### Pressure as a handle on the lattice parameter a of CsPbI3 (cubic perovskite)

The question is at which pressure the lattice parameter a of CsPbI3 (cubic perovskite) reaches 5.7431 Å, within 0.0200 Å. I answered it with LDA calculations in Quantum ESPRESSO 7.5. We can only run at 0, 2, 4 and 6 GPa, which means the closest match among those is the best we can report.

The first setting tried is 0 GPa, which gives 6.1246 Å. The current value is too high, and pressure usually shortens the lattice parameters. That makes 4 GPa the sensible next step. It gave 5.8480 Å. A straight line through the last two runs hits the target at about 5.5 GPa. The nearest setting available is 6 GPa, which gives 5.7564 Å. Good enough, as it's inside the tolerance, and the search ends there.

Here is the complete set of runs in the order they were made:

```
pressure (GPa)   a (Å)
0               6.1246
4               5.8480
6               5.7564
```